One of 10 crystals that contain copper is wanted with a mean nearest-neighbour distance of 2.54 Å, within 0.03 Å. Candidates are calculated one at a time with MACE-MPA-0, using MACE.

Each candidate comes with a known mean atomic mass, collected in the table below.

```json
[
  {"candidate": "CsZrCuN2 (P-4m2)", "mean atomic mass (u)": 63.1},
  {"candidate": "NiCuRu (I4mm)", "mean atomic mass (u)": 74.4},
  {"candidate": "Ni2CuIr (I4/mmm)", "mean atomic mass (u)": 93.3},
  {"candidate": "GaInCu2S4 (I-4)", "mean atomic mass (u)": 55.0},
  {"candidate": "ScIn2Cu3O6 (C2/m)", "mean atomic mass (u)": 46.8},
  {"candidate": "GaInCu2Se4 (Ama2)", "mean atomic mass (u)": 78.4},
  {"candidate": "Al2CuAgO4 (P-6m2)", "mean atomic mass (u)": 36.2},
  {"candidate": "Cu2SnBi (P-6m2)", "mean atomic mass (u)": 113.7},
  {"candidate": "Fe3Cu3Sb2 (P-4m2)", "mean atomic mass (u)": 75.2},
  {"candidate": "ZnCu3S4 (P3m1)", "mean atomic mass (u)": 48.0}
]
```

Earlier results for crystals that contain copper offer a useful guide: among them, a higher mean atomic mass mostly goes with a larger mean nearest-neighbour distance. That pattern shapes the choice of which candidate to try.

The calculation begins with Fe3Cu3Sb2 and returns 2.68 Å.

That is too high, so the next candidate should have a lower mean atomic mass: CsZrCuN2, with 63.1 u. It gives 2.35 Å.

A straight line through the last two results puts the target at a mean atomic mass of about 70.1 u. Of the crystals left, NiCuRu comes closest with 74.4 u, and it gives 2.54 Å.

This is within the tolerance of the target value, so this crystal is the answer.